## A search over the biaxial strain in the (001) plane for a chosen mean nearest-neighbour distance of In2ICl (Amm2)

At which biaxial strain in the (001) plane does the mean nearest-neighbour distance of In2ICl (Amm2) reach 3.0103 Å, within 0.0020 Å? We answer this with a series of rVV10 calculations in the unnamed plane-wave code. Runs were possible at 0, +1.2, +2.4 and +3.6 % and at no other settings, which limits the question to these points.

A first calculation at 0 % gives 3.0463 Å.

With the first run at a limit of the range and its value too high, the search could move in one direction only. It turned next to +2.4 %, and the result was 3.0206 Å.

A linear estimate from the last two runs points to about +3.4 %, so we run at +3.6 %, the closest available setting, and obtain 3.0089 Å.

This lies within the tolerance, so the search ends here.